Matching the effective hole mass of Ga2In2Se3S (P3m1) to a goal through the biaxial strain in the (0001) plane

Using PBEsol in GPAW, we look for the biaxial strain in the (0001) plane that brings the effective hole mass of Ga2In2Se3S (P3m1) to 0.41 mₑ, with a tolerance of 0.01 mₑ. The crystal structures had been relaxed beforehand with r2SCAN+D3(BJ). The available settings are limited to -2, -1, 0 and +1 %.

We start at 0 % and get 0.35 mₑ. The result falls short of the target, but one point alone gives no direction. A second run at -2 % yields 0.41 mₑ. That is within the tolerance, so the search ends here.